Searching crystals of space group I-42m for a given volume per atom

This entry searches 12 crystals of space group I-42m for a volume per atom of 10.63 Å³ within 0.60 Å³, calculating one candidate at a time by r2SCAN in the unnamed plane-wave code. The table below gives the known mean atomic mass of all candidates.

| candidate | mean atomic mass (u) |
|---|---|
| Mg2AlAgS4 | 38.96 |
| CdAg2GeSe4 | 89.58 |
| Cu3SbSe4 | 78.54 |
| Zn2GaAgS4 | 54.57 |
| SrCaTa2O6 | 58.56 |
| LaScGa2O6 | 41.93 |
| TlAgHg2Te4 | 152.98 |
| Ta3NbGa4O16 | 48.78 |
| Mg2GaAuS4 | 55.44 |
| Cu2PS4 | 40.90 |
| Zr2HfTiO8 | 44.73 |
| Mg2AlAgSe4 | 62.42 |

I choose candidates with the help of earlier results for crystals of space group I-42m: in these, the mean atomic mass and the volume per atom mostly rise together, so a higher mean atomic mass points to a larger volume per atom.

For SrCaTa2O6, the first candidate, the result is 12.72 Å³.

Too high. I therefore pick Ta3NbGa4O16, whose mean atomic mass is lower at 48.78 u, and obtain 12.12 Å³.

To bring the value down I take LaScGa2O6, whose mean atomic mass of 41.93 u is lower. It yields 10.97 Å³.

This is the crystal I was looking for.